Screening crystals of space group P6/mmm by elastic constant C12

We calculate the elastic constant C12 of 9 crystals of space group P6/mmm with PBEsol in SIESTA 5.4.2, one candidate at a time, until one comes within 3.0 GPa of 38.4 GPa.

Earlier calculations give the formation energy of all candidates, collected in the following table.

```
candidate  formation energy (eV/atom)
LaH2Cl                         -1.202
Pb2Bi                           0.077
TaB2                           -0.773
LuH2Cl                         -1.218
CdCu5                           0.102
LiZnC12                         0.205
ScH2Cl                         -1.179
LiHgC12                         0.138
YH2Cl                          -1.276
```

Earlier results for crystals of space group P6/mmm show that those with a higher formation energy mostly have a higher elastic constant C12. This guides which candidate to try next.

We start with TaB2, which gives 157.8 GPa.

Too high, so we pick a candidate with a lower formation energy. YH2Cl has -1.276 eV/atom and gives 37.4 GPa.

The result lies within the tolerance, which makes this crystal the answer.